For BaTe (rock salt), the volume per atom is to be brought to 42.30 Å³, within 0.04 Å³, by choice of uniaxial strain along z. Each run is a calculation with PBEsol in the unnamed plane-wave code. Only the following settings are available for calculation: -3, -2.5, -2, -1, -0.5, 0, +0.5, +1, +1.5, +2 and +3 %.

A first calculation at 0 % returns 41.81 Å³. The value so far is too low. Since stretching a crystal usually gives it more volume, the next run uses +0.5 %. It gives 42.02 Å³. Fitting a straight line to the last two runs gives roughly +1.17 %. The closest setting is +1 %, where the value is 42.23 Å³. Since the last step fell short, +2 % is tried next. The result is 42.64 Å³. Since the target falls between the values at +1 % and +2 %, the run at +1.5 % comes next. The result is 42.43 Å³. Between +1 % and +1.5 % there is no further setting, and the target 42.30 Å³ falls between their results. Neither is within the tolerance. The best available setting is +1 %, which gives 42.23 Å³. Interpolating linearly gives an estimate of about +1.17 %.